### Identifying one of the crystals of the Cu3Au type with a specified density

The task is to find which of 10 crystals of the Cu3Au type has a density of 2.13 g/cm³, within 0.40 g/cm³. The density is calculated for one candidate at a time with PET-OMat-S in UPET 0.3.1.

The mean atomic mass of each candidate, known beforehand, is given in the table below.

<table>
<tr><th>candidate</th><th>mean atomic mass (u)</th></tr>
<tr><td>TaRu3</td><td>121</td></tr>
<tr><td>FePd3</td><td>94</td></tr>
<tr><td>VRu3</td><td>89</td></tr>
<tr><td>FeAg3</td><td>95</td></tr>
<tr><td>Ta3Sn</td><td>165</td></tr>
<tr><td>GdSn3</td><td>128</td></tr>
<tr><td>LiAl3</td><td>22</td></tr>
<tr><td>Pt3Ir</td><td>194</td></tr>
<tr><td>La3Sn</td><td>134</td></tr>
<tr><td>ZrAl3</td><td>43</td></tr>
</table>

For crystals of the Cu3Au type, previous results indicate that the density is mostly higher when the mean atomic mass is higher. This is used to order the candidates.

First, TaRu3 was calculated, giving 13.59 g/cm³.

Too high. Following the rule of thumb, LiAl3 was chosen next for its lower mean atomic mass of 22 u, and it gave 2.24 g/cm³.

The result matches the target of 2.13 g/cm³, so this is the crystal that was looked for. The search took two runs.